We ask at which strain along [001] under uniaxial stress the volume per atom of RbCaIBr2 (Pmma) reaches 38.83 Å³, within 0.04 Å³, and answer with PET-OMat-S+D3(BJ) calculations in UPET 0.3.1. Runs are available at -2.4, -1.2, 0, +1.2 and +2.4 % and at no other setting.

At 0 %, the first calculation yields 39.01 Å³.

The value so far is too high. Since stretching a crystal usually gives it more volume, the search moves to −1.2 %, which gives 38.82 Å³.

The result lies within the tolerance, which ends the search after two runs.

An interpolation between the runs places exactly 38.83 Å³ at about −1.14 %.